The task: find the biaxial strain in the (100) plane that gives ZrHf3Si4S4 (I4mm) a strain normal to the plane of -0.6 %, within 0.2 %. We calculate with CHGNet 0.3.0+D3(BJ) in the chgnet package. The runs exist for -1.6, -0.8, +0.8 and +1.6 %, and for no other settings.

At -0.8 % the calculation gives 0.7 %. Our current result is too high. Because a crystal that is stretched in a plane usually gets thinner across it, we choose +1.6 % next. That run gives -1.5 %. The last two runs give a linear estimate of about +0.62 %. We choose +0.8 %, the closest setting, and find -0.7 %. This is close enough. We end the search here.